## Finding the pressure that gives HgO (C2/c) its wanted mean nearest-neighbour distance

Which pressure gives HgO (C2/c) a mean nearest-neighbour distance of 2.083 Å, within 0.001 Å, is the question here, and calculations with PET-OMat-S+D3(BJ) in UPET settle it. Runs are available at 0, 1.5, 3, 4.5 and 6 GPa and at no other settings.

The search starts at 0 GPa, where the result is 2.069 Å.
Because the opening run already sits at the end of the range and falls short of the target, the search can only continue in one direction. The next run uses 3 GPa and yields 2.083 Å.
This meets the target of 2.083 Å within the tolerance, so no further runs are needed.